## Which of the crystals of space group Pm has the wanted density of states near the Fermi level

Question: which of 9 crystals of space group Pm has a density of states near the Fermi level of 0.38 states/eV per atom, within 0.01 states/eV per atom? We calculate the density of states near the Fermi level one candidate at a time, using PBE+D3(BJ) in GPAW. Earlier calculations cover the volume per atom of each candidate. The values are collected in this table.

```
candidate,volume per atom (Å³)
VAlTe2Se2,22.80
ZrPtTe2Se2,23.94
ZrVTe2Se2,23.69
HfSnP2I2,27.70
HfMoS4,18.78
In3SbTe3Se3,27.59
VSnSe3S,21.89
SiSnTe2S2,24.20
NbMoS4,17.61
```

In earlier results for crystals of space group Pm, candidates whose volume per atom is larger mostly have a density of states near the Fermi level that is lower. We rely on this when choosing.

1. Candidate 1 is HfMoS4. It gives 0.54 states/eV per atom.
2. Since the value is too high, we look for a larger volume per atom. VAlTe2Se2 has 22.80 Å³. It gives 0.52 states/eV per atom.
3. This is too high. So we pick a crystal with a larger volume per atom: In3SbTe3Se3, at 27.59 Å³. It gives 0.18 states/eV per atom.
4. Drawing a straight line through the last two results gives a volume per atom of about 24.77 Å³. We pick SiSnTe2S2, whose volume per atom of 24.20 Å³ is closest. It gives 0.37 states/eV per atom.

This is the crystal the search was after. It took four runs to find it.